The task in this entry is to find, among 11 crystals of space group Ibam that contain arsenic, one whose maximum atomic spin moment is 1.98 μB within 0.10 μB. Each candidate is calculated separately with PBE in VASP.

The volume per atom of each candidate is known from earlier calculations and is listed below.

| candidate | volume per atom (Å³) |
|---|---|
| Nb4V2As5 | 16.22 |
| Na3FeAs2 | 23.25 |
| Co2PtAs2 | 14.63 |
| Na3VAs2 | 23.55 |
| Ba2Fe3As4 | 23.13 |
| K2NaMnAs2 | 28.29 |
| Ba2Mn2CuAs4 | 23.51 |
| Ba2Co3As2P2 | 22.74 |
| K3MnAs2 | 32.51 |
| K2NaNiAs2 | 26.88 |
| K2VPbAs2 | 30.36 |

Among crystals of space group Ibam that contain arsenic, a larger volume per atom has mostly gone with a larger maximum atomic spin moment in earlier results. I let this guide which candidate to try.

Beginning with Ba2Mn2CuAs4, I get 2.77 μB. Since the result lies above the target, I choose a candidate with a smaller volume per atom. It is Ba2Fe3As4 (23.13 Å³), and the result is 1.96 μB. With this result the crystal matches the target, and I stop.